Target: an in-plane stress of 1.0 GPa ± 0.2 GPa for Zn5Hg2TeS6 (R3m). Setting varied: biaxial strain in the (0001) plane. Method: SevenNet-l3i5, run in SevenNet. The accessible settings are limited to -2, -1, +1 and +2 %.

The first run, at +2 %, gives 1.8 GPa. +1 % is chosen next, because the value is too high and more stretching needs more tensile stress. It gives 0.9 GPa. The result is close enough to 1.0 GPa, and the search is complete after two runs. Exactly 1.0 GPa would lie at about +1.11 %, by interpolation between runs.